At which share of In replaced by Cd does the lattice parameter c of In4Sb3N (P-4m2) reach 12.212 Å, within 0.040 Å? Calculations with PBEsol in VASP answer this. Settings other than 0, 6.25, 12.5 and 25 % are not available.

Starting at 12.5 % gives 12.372 Å.

Too high, with no direction known from one run. A second run at 0 % gives 12.219 Å.

The target of 12.212 Å is met at 0 % with 12.219 Å, after two runs.